**Which of the films that contain lithium has the ionisation energy we want**

We're looking among 15 films that contain lithium for one with an ionisation energy of 5.272 eV, to within 0.200 eV. We work through them one by one, using HSE06@PBE in GPAW 26.7.0. The geometries come from an earlier relaxation with PBEsol.

Let's start from what we have: the band gap of every candidate, known from earlier calculations.

```
candidate          crystal structure                    film  band gap (eV)
LiGaSeS(100)                  Pmn2_1                   9.7 Å          2.949
Na3Li3I2Cl4(110)                P2/m                   3.5 Å          4.632
LiZnN(110)              half-Heusler                   8.6 Å          1.653
Li3Al3Cl2F10(110)                  –  9 Å, Cl at the surface          6.781
Li3AgPCl(11-20)                  R3m                   7.1 Å          2.593
Li2Te(111)              antifluorite                  11.2 Å          3.489
Li3N(10-10)                   P6/mmm                   9.4 Å          1.863
LiNbO3(11-20)                    R-3                   5.2 Å          5.654
Li2GeO3(100)                  Cmc2_1                   4.8 Å          5.470
Li2PdO2(010)                    Immm                   7.6 Å          2.900
LiAlO2(11-20)                   R-3m                   5.6 Å          5.136
Li2NbBiO6(11-20)                 R-3                  10.4 Å          2.395
Li2SnN2(10-11)                 P-3m1                   5.0 Å          2.123
LiInS2(11-20)                    R3m                   7.5 Å          3.496
Li4PC2N3(110)                   Amm2                   6.0 Å          3.752
```

In films that contain lithium, the trend from earlier results is that the ionisation energy is mostly higher where the band gap is larger. We'll let that guide the choice.

1. We begin with Li2GeO3(100) and get an ionisation energy of 7.424 eV.
2. Too high. Next is LiInS2(11-20), whose band gap is smaller at 3.496 eV, and it gives 7.077 eV.
3. The value being too high, the search turns to Li3N(10-10), which has a smaller band gap (1.863 eV). Its calculated value is 3.661 eV.
4. A straight line through the last two results puts the target at a band gap of about 2.633 eV. The closest remaining candidate is Li3AgPCl(11-20), at 2.593 eV, and it gives 4.975 eV.
5. A linear estimate from the last two runs points to a band gap of around 2.758 eV. So next is Li2PdO2(010), at 2.900 eV, and the result is 5.335 eV.

That matches the target of 5.272 eV within the tolerance, so this crystal is the one we wanted.